This search looks for the thickness of a film with (11-20) faces at which ThAl2 (P6/mmm) has a density of states near the Fermi level of 0.769 states/eV per atom, within 0.030 states/eV per atom. Each run uses r2SCAN in VASP. Runs are available only at 4.4, 6.6, 8.8 and 11 Å.

The search starts at 6.6 Å. The result is 0.935 states/eV per atom. The value is above the target. The direction is not yet known. A second run at 4.4 Å gives 1.153 states/eV per atom.

The direction was wrong. At 8.8 Å, on the other side, the result is 0.754 states/eV per atom. No further runs are needed. The tolerance is met.